## Finding the biaxial strain in the (10-10) plane that sets the minimum direct gap of SiGe (P-6m2)

Goal: the biaxial strain in the (10-10) plane where SiGe (P-6m2)'s minimum direct gap comes to 0.66 eV, within 0.01 eV. Calculations are done with r2SCAN in VASP. The choice of setting is limited to -1.5, -1, -0.5 and 0 %.

The calculation at 0 % comes first. It gives 0.82 eV. The first run sat at an end of the range. Its value was too high. So only the settings on one side are left. We try -1 % next and get 0.72 eV. A straight line through the last two runs reaches the target at about -1.60 %. The nearest available setting is -1.5 %. It gives 0.66 eV. The value lies within the tolerance, so we stop.